# Searching crystals of space group I-4m2 that contain oxygen for a wanted elastic constant C11

Using PBEsol in VASP, candidates among 8 crystals of space group I-4m2 that contain oxygen are calculated one by one until one has an elastic constant C11 within 4 GPa of 305 GPa. Known formation energies of the candidates, from earlier calculations, are listed below.

```
candidate   formation energy (eV/atom)
ScTaSi2O8                      -3.0627
ZrSi2SnO8                      -2.7314
ZrHfSiGeO8                     -2.9584
ScNbSiGeO8                     -2.7018
ZrGeO4                         -2.5470
CaZn2O3                        -1.9053
HfSi2SnO8                      -2.7624
TiSi2SnO8                      -2.5601
```

Among crystals of space group I-4m2 that contain oxygen, a higher formation energy has mostly gone with a lower elastic constant C11 in earlier results, so the search uses this as a guide.

First comes TiSi2SnO8. Its elastic constant C11 is 391 GPa.

To bring the value down, CaZn2O3 is taken next, since its formation energy is higher (-1.9053 eV/atom). The result is 186 GPa.

The result lies below the target, so ZrGeO4, whose formation energy is lower at -2.5470 eV/atom, is tried. It gives 307 GPa.

This is the crystal that was looked for, so the search ends here.